**Finding a target band gap among crystals that contain aluminium**

Search among 9 crystals that contain aluminium for a band gap of 0.80 eV, within 0.20 eV. Each band gap is calculated separately, with SCAN in GPAW 26.7.0. Before these calculations, the structures were relaxed with PBEsol. The mean atomic mass of each candidate is already known:

\begin{tabular}{lr}
\hline
candidate & mean atomic mass (u) \\
\hline
Al2SbAs (P-4m2) & 62.7 \\
AlBP2 (P-4m2) & 24.9 \\
AlGa2As2P (P3m1) & 57.9 \\
ScAlGa2P4 (I2\_12\_12\_1) & 41.9 \\
MnAl (CsCl type) & 41.0 \\
AlN (rock salt) & 20.5 \\
AlGaCu2O4 (P312) & 36.0 \\
AlGa3Sb2As2 (P3m1) & 78.7 \\
LiAlO2 (P6\_3/mmc) & 16.5 \\
\hline
\end{tabular}

For crystals that contain aluminium, a higher mean atomic mass mostly goes with a smaller band gap. We use this to pick the next candidate. First candidate: AlGaCu2O4, giving 1.73 eV. Since the result is too high, the next candidate has a higher mean atomic mass. This is ScAlGa2P4, with 41.9 u. Its result: 1.67 eV. The result is above the target. So the next pick is AlGa2As2P, with a higher mean atomic mass of 57.9 u. It gives 1.37 eV. Too high. Next comes a crystal with a higher mean atomic mass, Al2SbAs (62.7 u). Result: 0.99 eV. The result is within the tolerance. The search ends with this crystal.